Finding the pressure at which SrTi2PbO6 (P4/mmm) reached a chosen density

Our goal was a density of 7.06 g/cm³, within 0.03 g/cm³, for SrTi2PbO6 (P4/mmm). The question was which pressure gave this, and we found out by calculation with revPBE in SIESTA. We could only run calculations at 0, 5, 10 and 20 GPa, so we limited the search to these settings.

As a starting point we chose 0 GPa. The result was 6.41 g/cm³. We were too low at this stage. Since pressure raises the density, we moved to 10 GPa, on the side that should correct this. That run gave 6.76 g/cm³. A linear estimate from the last two runs put the target near 18.6 GPa. We used 20 GPa, the closest setting we could take, and obtained 7.07 g/cm³. Since this was close enough to the target of 7.06 g/cm³, no further runs were needed.

The table below lists all the runs described above, in the order in which they were made.

| pressure (GPa) | density (g/cm³) |
|---|---|
| 0 | 6.41 |
| 10 | 6.76 |
| 20 | 7.07 |